This search identifies, among 9 crystals of space group R3m, a crystal whose maximum zone-centre phonon frequency without LO shift equals 523 cm⁻¹ within 20 cm⁻¹, calculating one candidate at a time (PET-OMAD-S+D3(BJ), UPET 0.3.1).

From earlier calculations, the candidates have the following mean nearest-neighbour distances:

| candidate | mean nearest-neighbour distance (Å) |
|---|---|
| Al4In3As4P3 | 2.46 |
| MgGeN2 | 1.87 |
| GaAlSb2 | 2.62 |
| Al4Ga3As6N | 2.32 |
| GaAlP2 | 2.34 |
| SiPbP2 | 2.33 |
| GaAlAs2 | 2.43 |
| GaAlN2 | 1.90 |
| BiSbTe2Se | 2.98 |

Earlier results for crystals of space group R3m show that a larger mean nearest-neighbour distance mostly goes with a lower maximum zone-centre phonon frequency without LO shift, which guides the choice.

For GaAlAs2, the first candidate, the maximum zone-centre phonon frequency without LO shift is 364 cm⁻¹. The value is too low. Al4Ga3As6N, with a smaller mean nearest-neighbour distance (2.32 Å), gives 589 cm⁻¹. From a straight line through the last two points, the target lies at a mean nearest-neighbour distance near 2.35 Å. We calculate GaAlP2 (2.34 Å) and obtain 447 cm⁻¹. This is too low, so a crystal with a smaller mean nearest-neighbour distance follows: SiPbP2 (2.33 Å), giving 521 cm⁻¹. This crystal fulfils the requirement, and the search is complete after four runs.